The aim was to find which of 11 crystals that contain titanium has a formation energy of −0.38 eV/atom, within 0.05 eV/atom. Candidates were calculated one after another using r2SCAN in VASP. The following table reports, for each candidate, the volume per atom obtained in earlier calculations.

```
candidate           volume per atom (Å³)
TiNi3 (P6_3/mmc)                    11.4
TiSi7C8 (P3m1)                      10.7
TiRe2 (P6_3/mmc)                    16.1
Ti3AlN (Pm-3m)                      13.9
TiIrSi2 (Pmc2_1)                    14.1
TiTaAl6 (C2/m)                      15.6
TiMo7 (P2/m)                        15.7
LiTiAlPd (F-43m)                    14.4
BaTiAl2O6 (P4/mmm)                  10.3
Ti2Mo3 (C2/m)                       15.9
HfTiNb2C2N2 (P3m1)                  10.9
```

Among crystals that contain titanium, a larger volume per atom mostly goes with a higher formation energy, according to earlier results. We use this to guide the search. For the first candidate, Ti2Mo3, the formation energy came out as −0.07 eV/atom. With the result above the target, we turned to TiTaAl6, whose volume per atom of 15.6 Å³ is smaller. It yielded −0.41 eV/atom. It is therefore the crystal that was looked for. The search required two runs.